To find out which pressure brought the lattice parameter a of Si3Sn (P3m1) to 4.0211 Å (within 0.0030 Å), I did a series of calculations in UPET with PET-OMat-S. Runs were possible at 0, 1, 2 and 3 GPa and at no other settings.

At 1 GPa, the first result was 4.0424 Å. With the result too high, I used the fact that pressure usually shortens the lattice parameters to pick the side of the next step. 3 GPa gave 4.0044 Å.

The last two runs, joined by a straight line, pointed to about 2.1 GPa. The closest setting I could use was 2 GPa, and it gave 4.0228 Å. With that run inside the tolerance, the search was complete after three runs.